Of 11 films with (101) faces that contain copper, which reaches a surface energy of 1.05 J/m², within 0.04 J/m²? Calculations with PET-OMat-S in UPET 0.3.1 answer this, one candidate at a time.

Values of the mean nearest-neighbour distance, taken from earlier calculations, are listed for all candidates.

```
candidate      crystal structure    film  mean nearest-neighbour distance (Å)
TiCu(101)                 P4/nmm   8.3 Å                                 2.57
Sc3AlCu2(101)             P4/mmm   9.2 Å                                 2.76
Th2Cu(101)                I4/mcm  11.1 Å                                 2.91
Al2Cu(101)                I4/mcm   7.5 Å                                 2.51
SrCu2S2(101)              I4/mmm  10.7 Å                                 2.46
CoCuSn4(101)              P4/mmm   3.6 Å                                 2.66
La2InCu2(101)             P4/mbm   5.3 Å                                 2.74
Cu2SiO4(101)               I-42m   3.9 Å                                 1.70
Al5FeCu4(101)             P4/mmm  11.5 Å                                 2.51
CuO(101)                P4_2/mmc   5.0 Å                                 1.86
LiCuS(101)              P4_2/mmc   6.4 Å                                 2.33
```

Among films with (101) faces that contain copper, those with a larger mean nearest-neighbour distance have mostly had a higher surface energy in earlier results, and the search uses this.

For La2InCu2(101), the first candidate, the surface energy is 0.86 J/m². The result lies below the target, so Th2Cu(101) is tried next, as its mean nearest-neighbour distance is larger (2.91 Å). It gives 1.05 J/m². The result is within the tolerance. This crystal is the one sought, found after two runs.